Selecting from zinc-doped crystals by substitution energy

Using PBEsol in the unnamed code, the substitution energy is calculated for candidates from 11 zinc-doped crystals in turn until one lies within 0.100 eV of 0.725 eV. The following values of the distance to the site's neighbours come from earlier calculations on the candidates.

```
candidate,crystal structure,defect,mean distance to neighbours (Å)
La4InTe3,I4/mmm,"Zn-doped, cell of 32 atoms",3.1476
Ti2SiGe,P2/m,"Zn-doped, +1.5% biaxial strain in the (001) plane, cell of 24 atoms",2.7767
WSi2,I4/mmm,"Zn-doped, cell of 27 atoms",2.6508
Al4Bi2O9,Pbam,"Zn-doped, cell of 30 atoms",2.0469
Al2GaInN4,P-42m,"Zn-doped, +1% biaxial strain in the (001) plane, cell of 32 atoms",2.0430
Al5NiCu,R3m,"Zn-doped, cell of 28 atoms",2.8032
GaAlP2,I-42d,"Zn-doped, cell of 32 atoms",2.3467
CoTe2,Pnnm,"Zn-doped, cell of 24 atoms",2.7110
Al3GaP2N2,P3m1,"Zn-doped, cell of 32 atoms",2.1092
Al4NiPtIrRu,Pmmm,"Zn-doped, cell of 32 atoms",2.7836
NbPt2Si3,Pmc2_1,"Zn-doped, cell of 24 atoms",2.6578
```

The candidates are zinc-doped crystals. For such zinc-doped crystals, earlier results link a larger distance to the site's neighbours with a lower substitution energy in most cases. The choice relies on this link. The search starts with Zn-doped Al5NiCu, which gives 0.116 eV. The value falls short of the target, so the search moves to a smaller distance to the site's neighbours. Zn-doped NbPt2Si3, at 2.6578 Å, gives 1.245 eV. Joining the two most recent results by a straight line indicates a distance to the site's neighbours of about 2.7248 Å. Among those left, Zn-doped CoTe2 (2.7110 Å) lies nearest and gives 0.723 eV. The result matches the target of 0.725 eV within the tolerance, so this crystal is the one sought.